**Ta5W2C7 (R-3m): setting the volume per atom by strain along [1-100] under uniaxial stress**

The question is which strain along [1-100] under uniaxial stress brings the volume per atom of Ta5W2C7 (R-3m) to 11.10 Å³, within 0.01 Å³. Calculations with PBE in the unnamed code answer it. The set of possible settings is limited to -2, -1, 0, +1 and +2 %.

First setting: −1 %. Result: 10.96 Å³. So far the result is too low. Since stretching a crystal usually gives it more volume, the next setting is 0 %. It gave 11.00 Å³.

Fitting a straight line to the last two points puts the target at about +2.5 %. The run at +2 %, the nearest option, gives 11.10 Å³. The value falls inside the tolerance. The search took three runs in all.